Target volume per atom among crystals of space group Cmcm

Using r2SCAN+D3(BJ)-ATM in the unnamed plane-wave code, I calculate the volume per atom of 13 crystals of space group Cmcm one at a time until one gives 12.693 Å³ within 0.400 Å³.

The mean atomic mass of each candidate is already known and is listed below.

| candidate | mean atomic mass (u) |
|---|---|
| CaSO4 | 23 |
| VPO4 | 24 |
| BaZnSO | 63 |
| TaPO4 | 46 |
| Hf3AlN | 115 |
| MgGeO3 | 29 |
| YSc2N3 | 37 |
| NbPO4 | 31 |
| Al2Cu | 39 |
| MgTi2O5 | 25 |
| BaPdS2O | 65 |
| SrPdS2O | 55 |
| MoB | 53 |

Among crystals of space group Cmcm, those with a higher mean atomic mass have mostly shown a larger volume per atom in earlier results. I relied on this when selecting candidates.

My first calculation is for SrPdS2O and gives 18.436 Å³.

Since the value is above the target, I choose CaSO4, whose mean atomic mass is lower at 23 u. Its result is 12.551 Å³.

The target is met by CaSO4, at 12.551 Å³, after two runs.